At which biaxial strain in the (100) plane does the mean nearest-neighbour distance of Ga2In2Sb3As (Pm) come to 2.571 Å? We accept results within 0.002 Å. The calculations use r2SCAN in VASP 6.6.1. Only the following settings are possible for the runs: -3, -2, -1 and 0 %.

The first result, at 0 %, is 2.610 Å. The value so far is too high. We know that stretching a crystal usually moves its atoms apart. So the next run used −1 %. It gave 2.598 Å.

Fitting a straight line to the last two runs, we expect the target at about −3.2 %. We run at −3 %, as close as we can get. The result is 2.572 Å. This is within the tolerance of the target, so the search ends.